We determine the biaxial strain in the (001) plane at which the volume per atom of ScN (rock salt) reaches 10.871 Å³ within 0.020 Å³, using PBEsol calculations in Quantum ESPRESSO 7.5. Calculations are available only at the following settings: -2.25, -1.5, -0.75 and 0 %.

The search starts at 0 %, giving 11.126 Å³. It is known that stretching a crystal usually gives it more volume. As the value so far is too high, the search moves to -1.5 %, which gives 10.877 Å³. The target of 10.871 Å³ is thus reached within tolerance after two runs.